We're searching for the biaxial strain in the (010) plane that gives Ga3InO6 (Cm) a density of 5.88 g/cm³, plus or minus 0.01 g/cm³, by running GFN1-xTB in tblite 0.8.0 at several settings. The set of possible runs is limited to -1, 0, +1 and +2 %.

Starting at +1 %, the result is 5.80 g/cm³. The value so far is too low. We know that stretching a crystal usually lowers its density, so the next setting should lie on the side that corrects this. That points to 0 %, which gives 5.88 g/cm³. That is within the tolerance, so the search ends here, after two runs.